**Searching crystals of four elements for a chosen band gap**

Among 11 crystals of four elements, we look for one with a band gap of 1.92 eV, to within 0.06 eV. Each candidate is calculated in turn with PBE, using Elk. For the structures themselves we relied on a previous relaxation with PBEsol.

For every candidate we already have the mean atomic mass, and the table gives it.

| candidate | mean atomic mass (u) |
|---|---|
| Al2GaInN4 (P2/m) | 36.8 |
| ZrHfSiGe (Pmmm) | 92.6 |
| MgCdTeSe (P4/mmm) | 85.8 |
| LaYMgOs (F-43m) | 110.6 |
| NiPdTe2Se2 (P2/m) | 96.4 |
| CaMg2BiAs (P3m1) | 74.5 |
| LuYMgOs (F-43m) | 119.6 |
| Al3InAs2P2 (P-4m2) | 50.9 |
| RbYCdN2 (P-4m2) | 63.0 |
| Sr2ZrTiO6 (P4/mmm) | 41.0 |
| Ca4SbBr2N (I-4m2) | 57.0 |

For crystals of four elements, earlier results suggest that where the mean atomic mass is higher, the band gap is mostly smaller. That points us toward the next candidate. For Ca4SbBr2N, the first candidate, the band gap is 1.40 eV. Since the value is too low, we pick a candidate with a lower mean atomic mass. That is Sr2ZrTiO6, at 41.0 u, which yields 1.88 eV. That matches the target of 1.92 eV, so this crystal is the one sought.